Goal: the biaxial strain in the (110) plane that brings the in-plane stress of AlN (zinc blende) to 5.4 GPa, within 0.5 GPa. Each run is a calculation with MEAM in LAMMPS 22 Jul 2025. The setup allows runs at -1.6, -0.8, +0.8 and +1.6 %, with no settings in between or beyond these.

Starting at -1.6 %, the calculation gives -4.3 GPa. So far the result is too low. It is known that more stretching needs more tensile stress. That points to -0.8 % as the next setting, and it gives -2.6 GPa. Closer, but not there yet. I continue to +0.8 % and get 2.8 GPa. A linear estimate from the last two points puts the target near +1.57 %. I run at +1.6 %, the closest setting, and get 5.6 GPa. That is close enough to the target of 5.4 GPa, and the search stops after four runs.

Below is the full list of these runs, in the order in which they were run.

| strain (%) | in-plane stress (GPa) |
|---|---|
| -1.6 | -4.3 |
| -0.8 | -2.6 |
| 0.8 | 2.8 |
| 1.6 | 5.6 |